The question is which of 8 crystals of space group F-43m has a density of states near the Fermi level within 0.030 states/eV per atom of 0.221 states/eV per atom. LDA calculations in Quantum ESPRESSO 7.5 are done for one candidate at a time.

From earlier calculations, the volume per atom of each candidate is known. The values are given in the following table.

```
candidate  volume per atom (Å³)
ZrAgIr4                  15.908
LiCdAuSn                 17.987
LiCdPtSn                 16.597
ZrHfAl4                  16.682
ZrGaIr4                  15.868
LiMgPtSn                 15.977
LiAgPtSn                 15.800
Li2InAg                  16.185
```

Among crystals of space group F-43m, a larger volume per atom has mostly gone together with a lower density of states near the Fermi level in earlier results, and the choice was made accordingly. The first calculation is for LiAgPtSn and gives 0.303 states/eV per atom. Since the value is too high, the next candidate should have a larger volume per atom. ZrAgIr4 (15.908 Å³) is chosen and gives 1.087 states/eV per atom. The rule of thumb fails for ZrAgIr4, whose result is further from the target. So the volume per atom is not the only relevant quantity. Since the value is too high, the next candidate should have a larger volume per atom. LiCdAuSn (17.987 Å³) is chosen and gives 0.239 states/eV per atom. With this result the search is complete: this crystal is the one required.